We seek, among 12 films that contain indium, a crystal whose surface energy is 1.0 J/m² to within 0.1 J/m². Each candidate is calculated in turn using r2SCAN in VASP.

For each candidate, the mean nearest-neighbour distance from earlier calculations is:

\begin{tabular}{lrrr}
\hline
candidate & crystal structure & film & mean nearest-neighbour distance (Å) \\
\hline
Sc3InN4(100) & I4/mmm & 4.5 Å & 2.17 \\
In2O3(0001) & R-3c & 12.3 Å & 2.09 \\
In3SbAsP(010) & Cm & 4.4 Å & 2.57 \\
Al2InSb3(010) & Imm2 & 6.7 Å & 2.70 \\
AlGaInAs3(11-20) & P3m1 & 8.3 Å & 2.47 \\
LiInSi2O6(001) & C2/c & 5.1 Å & 1.68 \\
InCd2CuS4(100) & I-42m & 8.5 Å & 2.39 \\
GaIn2SbAs2(100) & Imm2 & 6.5 Å & 2.55 \\
InBiTe2(11-20) & R-3m & 6.7 Å & 3.10 \\
GaIn2Te2Se(11-20) & P3m1 & 4.2 Å & 2.74 \\
LiInO2(110) & I4\_1/amd & 9.2 Å & 2.00 \\
AlInO3(10-10) & P6\_3/mmc & 5.7 Å & 1.89 \\
\hline
\end{tabular}

Among films that contain indium, a larger mean nearest-neighbour distance mostly goes with a lower surface energy, according to earlier results. The search uses this rule. For GaIn2Te2Se(11-20), the first candidate, the calculation gives 0.2 J/m². The result falls short of the target. We therefore choose LiInO2(110), whose mean nearest-neighbour distance is smaller (2.00 Å), and obtain 1.6 J/m². A linear estimate based on the last two runs points to a mean nearest-neighbour distance of about 2.32 Å. InCd2CuS4(100), at 2.39 Å, is the nearest remaining choice and gives 1.0 J/m². This crystal is the one sought, and the search ends.